Target for Ba2Bi (I4/mmm): mean nearest-neighbour distance of 3.633 Å, tolerance 0.001 Å. The setting varied is biaxial strain in the (001) plane. Calculations use PBE in VASP 6.6.1. We can compute at -1, 0, +1 and +2 %, and at no setting in between.

Run 1: 0 %, result 3.643 Å. Too high, and the direction is not yet known. Second run at -1 %: 3.649 Å. Drawing a line through the last two results gives about +1.7 %. At +2 % the result is 3.633 Å. At +2 % the result, 3.633 Å, meets the target of 3.633 Å.